# Selection among crystals that contain gallium by refractive index

Which of 14 crystals that contain gallium has a refractive index of 3.01 within 0.04? Candidates are calculated one at a time with PBEsol in VASP 6.6.1. Candidate minimum direct gaps from earlier calculations are tabulated below.

```
candidate,minimum direct gap (eV)
YGaN2 (R-3m),1.92
YGaN2 (I-42d),2.47
AlGaInN3 (C2/m),1.51
AlGa2P3 (Imm2),1.86
AlGa2InO6 (P-3m1),2.21
Sc2AlGaN4 (I-4),2.81
YGaO3 (P6_3/mmc),2.95
Sc2Ga2InN5 (C2/m),1.98
Al3GaH12 (R-3m),3.05
MgAlGaSe4 (I-4),2.22
YGaO3 (R32),3.33
YGa2InO6 (P-3m1),2.20
GaSe (Pnnm),1.59
Ga2O3 (R3m),1.93
```

Guide for crystals that contain gallium: a larger minimum direct gap mostly means a lower refractive index, according to earlier results.

AlGa2P3 is calculated first. Its refractive index is 3.13.

Since the value exceeds the target, Sc2Ga2InN5 is chosen next for its larger minimum direct gap of 1.98 eV. Result: 3.03.

The target of 3.01 is met by this crystal, and the search stops here.